Here we search for the biaxial strain in the (001) plane that gives Sr2SnO4 (I4/mmm) a strain normal to the plane of -0.9 %, to within 0.1 %. The calculations are done with PBE, using CP2K. Only the following settings are open to us for calculations: -1.5, -0.75, +0.75 and +1.5 %. Any answer must come from one of these.

The first run, at +0.75 %, gives -0.5 %.

The value so far is too high. We know that a crystal that is stretched in a plane usually gets thinner across it, so the next setting should lie on the side this points to. We try +1.5 %, which gives -0.9 %.

This is close enough to the target of -0.9 %, so the search ends after two runs.